Calculations at the PBE+D3(BJ) level with the unnamed code were used to find the biaxial strain in the (0001) plane for which the density of GaSe (R3m) equals 4.918 g/cm³ to within 0.010 g/cm³. Runs can be performed only at the settings 0, +1, +2 and +3 %, and no intermediate values are accessible.

At 0 %, a value of 5.051 g/cm³ was obtained.

The value obtained so far was too high. Since stretching a crystal usually lowers its density, the search moved to +1 %, which gave 4.984 g/cm³.

A straight line through the last two runs reaches the target at about +2.0 %. The nearest available setting, +2 %, gave 4.920 g/cm³.

Agreement within the tolerance was thereby reached after three runs, and the search was ended.

For reference, the runs discussed above are tabulated below in the order in which they were made.

| strain (%) | density (g/cm³) |
|---|---|
| 0 | 5.051 |
| 1 | 4.984 |
| 2 | 4.920 |